# Search over strain along [0001] under uniaxial stress for a target volume per atom of Zn4CdS5 (R3m)

Runs with PET-MAD-S 1.6 in UPET were carried out on Zn4CdS5 (R3m) to find the strain along [0001] under uniaxial stress that gives a volume per atom of 20.89 Å³, within 0.01 Å³. The choice of setting is confined to 0, +0.75, +1.5 and +2.25 %, as runs cannot be performed anywhere else.

A first run was made at +0.75 %, giving 20.75 Å³. It is known that stretching a crystal usually gives it more volume. As the current value is too low, +2.25 % is chosen for the next run, and a value of 20.89 Å³ is obtained. The value is accepted, since it falls within the tolerance of the target. The search ends after two runs.